**Finding the biaxial strain in the (0001) plane that gives ZnS (P6_3mc) a target density**

The task is to find the biaxial strain in the (0001) plane that puts the density of ZnS (P6_3mc) at 4.119 g/cm³, with a tolerance of 0.006 g/cm³. We calculate with PBE+D3(BJ), using SIESTA 5.4.2. The available settings are -2.25, -1.5, -0.75 and 0 %. There are no runs at any other setting.

The first run is at 0 % and gives 4.079 g/cm³. The value so far is too low. Since stretching a crystal usually lowers its density, the next setting to try is -0.75 %, on the side that this points to. It gives 4.121 g/cm³. That is close enough to 4.119 g/cm³, within the tolerance, so the search ends after two runs.